We seek the biaxial strain in the (111) plane that brings the density of Mg2AgAu (Heusler) to 9.15 g/cm³, within 0.04 g/cm³, using LDA calculations in Quantum ESPRESSO 7.5. Runs can be made only at -3, -1.5, 0, +1.5 and +3 %.

First result, at 0 %, is 8.79 g/cm³.

Result so far: too low. Known relation: stretching a crystal usually lowers its density. Next setting accordingly: -3 %. Value: 9.15 g/cm³.

The target is 9.15 g/cm³, and this result is within the tolerance. Total: two runs.